We search 13 crystals that contain molybdenum for one whose formation energy equals -0.324 eV/atom within 0.040 eV/atom. Each candidate in turn gets a calculation with SevenNet-0 in SevenNet. Earlier calculations give the mean nearest-neighbour distance of each candidate, as the following table lists.

```
candidate          mean nearest-neighbour distance (Å)
Ti3Mn4Mo (Fmmm)                                 2.5707
Ru11Mo (Pmm2)                                   2.6349
WMo2N (P6_3/mmc)                                2.3135
GaMo2C (P6_3/mmc)                               2.2877
ZrMoN2 (Pmm2)                                   2.2279
Hf3CrMo2N6 (P3m1)                               2.1694
W3Mo (Fm-3m)                                    2.7581
NbRh6Mo (P-6m2)                                 2.7233
MoP (WC type)                                   2.4636
Nb2V3Mo (R-3m)                                  2.6839
NiMo (CsCl type)                                2.5938
Ta2Mo (Fmmm)                                    2.7373
NbMo2N3 (P-6)                                   2.0386
```

Earlier results for crystals that contain molybdenum guide the search. In these crystals, the formation energy is mostly higher when the mean nearest-neighbour distance is larger.

The search starts with Ru11Mo, whose formation energy comes out as -0.002 eV/atom. This is too high, so the next candidate has a smaller mean nearest-neighbour distance: MoP, with 2.4636 Å. It gives -0.639 eV/atom. A straight line through the last two results puts the target at a mean nearest-neighbour distance of about 2.5483 Å. Among the crystals left, Ti3Mn4Mo comes nearest with 2.5707 Å, and it gives -0.337 eV/atom. With this result, the search has found the crystal it needs.